### Finding the strain along [010] under uniaxial stress that gives SiGeSn2O8 (Cmmm) a chosen band gap

For SiGeSn2O8 (Cmmm), we search for the strain along [010] under uniaxial stress that gives a band gap of 3.23 eV within 0.01 eV. The calculations use HSE06@PBE in GPAW. For the structures, we rely on a prior relaxation with PBEsol. Calculations are possible at -0.75, 0, +0.75 and +1.5 % and at no intermediate or further settings.

A first calculation at 0 % gives 3.28 eV. Since the result is too high and one run does not fix the direction, a second run follows at +1.5 %. It gives 3.19 eV. A straight line through the two latest results crosses the target near +0.83 %. We therefore calculate at +0.75 %, the nearest setting, and get 3.23 eV. The value falls within the tolerance, and the search concludes here.